# A screen of crystals that contain aluminium by longitudinal speed of sound

Out of 13 crystals that contain aluminium, which one has a longitudinal speed of sound of 3.495 km/s (within 0.100 km/s)? To find out, we calculated the longitudinal speed of sound for the candidates one after the other, using MACE-MPA-0 in MACE. For each candidate, the mean nearest-neighbour distance is known from previous calculations:

| candidate | mean nearest-neighbour distance (Å) |
|---|---|
| AlPt2Mo (Pmm2) | 2.72 |
| Sc3Al3Ga5BN12 (P31m) | 1.88 |
| ScAl2Ga5O12 (R3) | 1.93 |
| Al2CoPt (P4/mmm) | 2.59 |
| AlGaInSbAs2 (C2) | 2.56 |
| TaAl3Ru2 (P4mm) | 2.59 |
| AlNiCu2Ag (Pm) | 2.58 |
| AlCoGe (Imma) | 2.42 |
| BaZrAl4Au4 (P4mm) | 2.69 |
| Ba3AlO5 (I4/mcm) | 2.22 |
| Ba10Al10InSb (Pmm2) | 3.18 |
| ZrAl3 (Cu3Au type) | 2.89 |
| Al3B3AsP5 (Pmm2) | 2.12 |

Among crystals that contain aluminium, earlier results show that a lower longitudinal speed of sound is mostly found where the mean nearest-neighbour distance is larger. This guided our choice. We started with ScAl2Ga5O12, which gives 7.765 km/s. This is higher than we want, so we went to Ba10Al10InSb, whose mean nearest-neighbour distance of 3.18 Å is larger. We get 3.532 km/s. This matches 3.495 km/s within the tolerance, so the search is over.